At which strain along [100] under uniaxial stress does the volume per atom of Hf2Ni2Sn (P4/mbm) reach 16.73 Å³, within 0.01 Å³? Calculations with PET-MAD-S 1.6 in UPET 0.3.1 answer this. Results can be obtained at 0, +0.75, +1.5 and +2.25 % only.

The first run, at 0 %, gives 16.64 Å³. So far the value is too low. It is known that stretching a crystal usually gives it more volume. This points to +0.75 % as the next setting. The result is 16.68 Å³.

A linear estimate from the last two runs puts the target at about +1.69 %. The closest setting on offer is +1.5 %. It gives 16.73 Å³. This matches the target of 16.73 Å³ within the tolerance. The search stops here.